# The shear strain between [1-100] and [11-20] at which Li2TaNbO6 (R3) reaches a target minimum direct gap

I looked for the shear strain between [1-100] and [11-20] at which the minimum direct gap of Li2TaNbO6 (R3) reaches 3.45 eV, within 0.01 eV, by calculating it with PBEsol in VASP. Only 0, +1.5, +3 and +4.5 % can be used as settings.

I started at 0 %, which gives 3.52 eV. First run: an extreme setting, and the value is too high. There is nothing further out in that direction, so the search moves the other way. +3 % gives 3.45 eV. The value is within the tolerance, so the search was complete after two runs.